Which of 15 crystals that contain tin has a Fermi velocity of 2.799 ×10⁵ m/s, within 0.400 ×10⁵ m/s? The Fermi velocity is calculated for one candidate at a time with PBE in GPAW.

Each candidate's mean nearest-neighbour distance is known from earlier calculations. The values are:

| candidate | mean nearest-neighbour distance (Å) |
|---|---|
| LuCdSn (half-Heusler) | 2.97 |
| VNi2Sn (Heusler) | 2.62 |
| MnGaNiSn (F-43m) | 2.76 |
| InAgSn (P3m1) | 2.99 |
| SnAs (rock salt) | 2.90 |
| Li2MgSn (Heusler) | 2.90 |
| FeRu2Sn (Heusler) | 2.70 |
| CoCuSnBi (P3m1) | 2.59 |
| MoGeSnC (P3m1) | 2.18 |
| SnSe (NiAs type) | 3.05 |
| Ni3Sn (Cu3Au type) | 2.64 |
| ZnSnTe2 (P4/mmm) | 3.22 |
| CoSnN2 (P3m1) | 2.01 |
| GaIr2Sn (P-6m2) | 2.62 |
| Ag2AuSn (P3m1) | 2.94 |

Among crystals that contain tin, a larger mean nearest-neighbour distance mostly goes with a higher Fermi velocity, as earlier results show. We use this to choose among the candidates.

First, Ni3Sn is calculated. The result is a Fermi velocity of 1.625 ×10⁵ m/s.

The result is below the target. The next choice is a crystal with a larger mean nearest-neighbour distance: MnGaNiSn, at 2.76 Å. It gives 4.084 ×10⁵ m/s.

Linear estimate: a mean nearest-neighbour distance of about 2.70 Å. Nearest candidate left: FeRu2Sn, with 2.70 Å. Result: 3.657 ×10⁵ m/s.

No crystal was found. To see why the search stops, compare two facts. First, the results so far and the search rule require a mean nearest-neighbour distance between 2.64 Å and 2.70 Å. Second, none of the candidates not yet tried lies in that range. The result nearest to the range was 3.657 ×10⁵ m/s, for FeRu2Sn.